Target: a band gap of 5.1 eV, within 0.2 eV, among 16 crystals that contain carbon. Calculations run one candidate at a time, with HSE06@PBE in GPAW. Structures were relaxed beforehand with PBE.

The table gives the mean atomic mass of each candidate, known in advance.

```
candidate  structure  mean atomic mass (u)
Si4GeC5        I-4m2                  24.5
BPC2          P222_1                  16.5
CO2           Pna2_1                  14.7
HfSnC2          P3m1                  80.3
Mg2SiCO6         R32                  18.5
K2CO3       P6_3/mmc                  23.0
Ca2SiCO6         R32                  21.6
SnCO4            I-4                  32.5
Si2GeC3         P3m1                  27.5
Si3SnC4          R3m                  31.4
Si9SnC2           P3                  33.0
Si3GeC4        P-43m                  25.6
SiCO4           R-3m                  17.3
SiC2            P3m1                  17.4
GeCO4          F-43m                  24.8
SiGePb2C4      P-42m                  70.4
```

The choice follows earlier results for crystals that contain carbon: those with a higher mean atomic mass mostly have a smaller band gap. A first calculation for Ca2SiCO6 gives 5.6 eV. Since the value is too high, Si3GeC4 is tried next for its higher mean atomic mass of 25.6 u. It gives 2.5 eV. The last two results give a linear estimate of about 22.2 u for the mean atomic mass. Among the remaining crystals K2CO3 is closest, at 23.0 u. It gives 5.1 eV. That matches the target of 5.1 eV within the tolerance. Search done after three runs.